The question was at which biaxial strain in the (0001) plane the minimum direct gap of Y2Sc3In2N7 (R3m) reaches 1.428 eV, to within 0.009 eV. I've tried to answer it with PBEsol calculations in VASP. The calculations can only be run at -1, -0.5, 0, +0.5 and +1 %.

At −0.5 %, the starting point, the result was 1.296 eV. This falls short of the target. With only one point it is unclear in which direction to move, so the next run was at 0 %, which gave 1.343 eV. Drawing a straight line through the last two results gives about +0.90 % for the target. The closest setting I could use was +1 %, and there the result was 1.432 eV. That falls within the tolerance, so no further runs were needed.